## Solution: choosing the biaxial strain in the (001) plane that gives AgW3 (P2/m) its wanted density

Sought is the biaxial strain in the (001) plane that brings the density of AgW3 (P2/m) to 17.054 g/cm³, to within 0.010 g/cm³, as calculated with MACE-MPA-0 in MACE. The setting must be one of -0.5, 0, +0.5 and +1 %, as no other runs are possible.

At +0.5 %, the first run gives 16.910 g/cm³. Here the value is too low. It is known that stretching a crystal usually lowers its density, so -0.5 % is chosen next. The run gives 17.055 g/cm³. The search therefore ends here, after two runs, with a result close enough to 17.054 g/cm³. By interpolation, the setting for exactly 17.054 g/cm³ is about -0.493 %.